Finding the biaxial strain in the (001) plane that gives Ge5Sn (C2/m) a chosen in-plane stress

At which biaxial strain in the (001) plane does the in-plane stress of Ge5Sn (C2/m) reach 0.55 GPa, within 0.10 GPa? We answer this with calculations using GFN1-xTB in tblite. Only the following settings can be used in a run: -1, -0.5, +0.5 and +1 %.

Run 1 is at -1 % and gives -1.12 GPa.

The next run uses +0.5 % and gives 0.54 GPa. This choice follows from two facts: the value so far is too low, and more stretching needs more tensile stress. This result is within the tolerance, and the search ends after two runs.